Finding a crystal with the right maximum zone-centre phonon frequency without LO shift among crystals of three elements

Here there are 12 crystals of three elements, and the goal is the one whose maximum zone-centre phonon frequency without LO shift comes to 706.1 cm⁻¹, within 20.0 cm⁻¹. Each candidate is calculated separately with PBE, using VASP. Here is the bulk modulus for each candidate, taken from earlier calculations:

```json
[
  {"candidate": "Na2LiSn", "structure": "P6_3/mmc", "bulk modulus (GPa)": 18},
  {"candidate": "LaAl2Pb2", "structure": "P-3m1", "bulk modulus (GPa)": 45},
  {"candidate": "Ta2AlCu", "structure": "Pmmm", "bulk modulus (GPa)": 169},
  {"candidate": "HfVO4", "structure": "Pc", "bulk modulus (GPa)": 197},
  {"candidate": "MoSiC2", "structure": "P6_3mc", "bulk modulus (GPa)": 209},
  {"candidate": "SrPbF4", "structure": "R-3m", "bulk modulus (GPa)": 66},
  {"candidate": "Na3CuCl4", "structure": "P-43m", "bulk modulus (GPa)": 22},
  {"candidate": "NbVAs4", "structure": "Cm", "bulk modulus (GPa)": 122},
  {"candidate": "PdPtSi", "structure": "half-Heusler", "bulk modulus (GPa)": 184},
  {"candidate": "LuTaO4", "structure": "P2_1", "bulk modulus (GPa)": 171},
  {"candidate": "TaSiC2", "structure": "P6_3mc", "bulk modulus (GPa)": 199},
  {"candidate": "GaInN2", "structure": "P-4m2", "bulk modulus (GPa)": 142}
]
```

What guides the choice is a trend in earlier results for crystals of three elements: where the bulk modulus is higher, the maximum zone-centre phonon frequency without LO shift is mostly higher too.

First up is LaAl2Pb2, which gives 237.1 cm⁻¹.

We're below the target, so we pick HfVO4, whose bulk modulus of 197 GPa is higher. That gives 718.5 cm⁻¹.

So this is the crystal we were looking for.